This example searches 10 crystals of space group P4/mmm for a lattice parameter a of 3.739 Å, within 0.050 Å. Using SIESTA with vdW-DF, we calculate the candidates one by one. For each candidate we already know the mean atomic mass, as the following table shows.

| candidate | mean atomic mass (u) |
|---|---|
| Li2TiMoO6 | 25.4 |
| Ca2ScNbO6 | 31.4 |
| TaAl | 104.0 |
| HfNbC2 | 73.9 |
| ZrNbC2 | 52.0 |
| ZrHfN2 | 74.4 |
| TaAl3Ni2 | 63.2 |
| Ba2ZrTiO6 | 51.0 |
| NbAl3Ni2 | 48.5 |
| Mn2Cr2C | 45.2 |

Earlier results for crystals of space group P4/mmm show that those with a higher mean atomic mass mostly have a smaller lattice parameter a, and this guides the choice of candidates. First we calculate Li2TiMoO6 and obtain 3.888 Å. Too high. Ca2ScNbO6, with a higher mean atomic mass of 31.4 u, comes next. It yields 4.055 Å. With Ca2ScNbO6, the value moved away from the target rather than towards it. The mean atomic mass alone does not decide the outcome, so the search goes on. Since the result was too high, the search moved to Mn2Cr2C, a crystal with a higher mean atomic mass of 45.2 u. Its value was 3.767 Å. Since the result lies within the tolerance of the target, this is the crystal we were searching for.